We search 11 films with (010) faces for an ionisation energy of 6.35 eV, with a tolerance of 0.10 eV. Candidates are calculated one by one using PBE0@PBE in GPAW. The crystal structures were relaxed with PBE before these calculations.

The table below lists the band gap of each candidate from earlier calculations.

| candidate | crystal structure | film | band gap (eV) |
|---|---|---|---|
| Pb5SeS4(010) | C2/m | 4.3 Å | 3.11 |
| YTaO4(010) | P2/c | 11.1 Å | 6.77 |
| Ca2ClF3(010) | – | 8 Å, Cl at the surface | 5.86 |
| InAlN2(010) | Pmc2_1 | 11.6 Å | 2.66 |
| AlGa2InP4(010) | Cm | 4.0 Å | 3.41 |
| Ga4TeSe5(010) | – | 12 Å, Te at the surface | 2.69 |
| Sr2HfO4(010) | Pbam | 15.5 Å | 4.99 |
| HfSiO4(010) | Cmmm | 13.1 Å | 4.26 |
| Cd4SeS3(010) | Cm | 6.4 Å | 3.48 |
| Ta2O5(010) | Pmmn | 13.1 Å | 3.51 |
| RuP4(010) | P-1 | 13.2 Å | 1.42 |

Earlier results for films with (010) faces show that those with a larger band gap mostly have a higher ionisation energy. This guides the choice of the next candidate. The search begins with Ta2O5(010), which gives 7.23 eV. The value is too high. InAlN2(010), with a smaller band gap of 2.66 eV, comes next and gives 6.34 eV. The calculation for InAlN2(010) gives 6.34 eV, which meets the target. In total the search needed two runs.